**A scan over the biaxial strain in the (10-10) plane to reach a wanted minimum direct gap for Al2O3 (R-3c)**

Our aim is a minimum direct gap of 7.663 eV for Al2O3 (R-3c), within 0.040 eV. The setting to vary is the biaxial strain in the (10-10) plane, and each run is an mBJ calculation in VASP. Structural relaxation was done in a separate step with PBEsol, ahead of these calculations. Runs can be done at 0, +0.75, +1.5 and +2.25 %, but not at any setting in between or beyond.

The search begins at 0 %, with a result of 7.851 eV.

The first run used the setting at one end of the range, and its value came out too high. That leaves only settings on one side, so the next run uses +0.75 %. It gives 7.730 eV.

From a straight line through the two latest results, the target should be reached at about +1.17 %. Running at +1.5 %, the nearest option, gives 7.540 eV.

Between +0.75 % and +1.5 %, two neighbouring settings, the result crosses the target of 7.663 eV, yet neither result is close enough to count. The best we can offer is +0.75 %, which gives 7.730 eV. Linear interpolation places the target near +1.01 %.